Search among films that contain hydrogen for a chosen ionisation energy

The question here is which of 11 films that contain hydrogen has an ionisation energy of 4.38 eV, within 0.10 eV. The ionisation energy was calculated with PBE in VASP, for one candidate at a time. We did not relax the structures again. They had already been relaxed with PBEsol.

Earlier calculations give the band gap of every candidate. These values are collected in the table below.

```
candidate        crystal structure                              film  band gap (eV)
AgHF2(11-20)                  R-3m                             9.3 Å            1.8
Na2HCl(11-20)                 R-3m                             3.7 Å            3.5
Mg3H2Cl4(100)                    –            7 Å, Cl at the surface            4.5
Sr2PH(11-20)                  P3m1                             8.8 Å            1.4
Mg3H2I2Cl2(100)                  –             7 Å, I at the surface            2.5
AlHO2(010)                    Pnma                             5.7 Å            4.4
AlH3(11-20)                   R-3c                            11.0 Å            2.1
InHO2(100)                  Pmn2_1                             4.9 Å            1.6
CaHF(110)             half-Heusler                            11.5 Å            3.9
Si2Ge2H(010)                     –  13 Å, H-capped, H at the surface            0.5
BaPbH2Cl2(100)                   –            9 Å, Pb at the surface            2.2
```

The choice is guided by earlier results for films that contain hydrogen: those with a larger band gap mostly also have a higher ionisation energy.

The search begins with AgHF2(11-20). Its ionisation energy is 5.77 eV.

Too high a value calls for a smaller band gap. The next candidate is Si2Ge2H(010), at 0.5 eV, and it gives 4.38 eV.

This crystal therefore meets the requirement, and no further candidates need to be calculated.